**Share of P replaced by Sb needed for InP (wurtzite) to reach a target gap between filled and empty levels**

The task was to find the share of P replaced by Sb at which the gap between filled and empty levels of InP (wurtzite) reached 1.1 eV, within 0.1 eV. This was determined with r2SCAN calculations in the unnamed code. Runs were possible only at 0, 5.56, 12.5 and 25 %.

A first calculation at 25 % returned 0.0 eV. Since the first run was already at the limit of the range and gave too low a value, the remaining settings all lay in one direction. 5.56 % was selected next. Result: 0.9 eV. A linear estimate from the last two results put the target at about 1.2 %. The run was made at 0 %, the closest setting, and gave 1.1 eV. This was within the tolerance, and the search ended after three runs.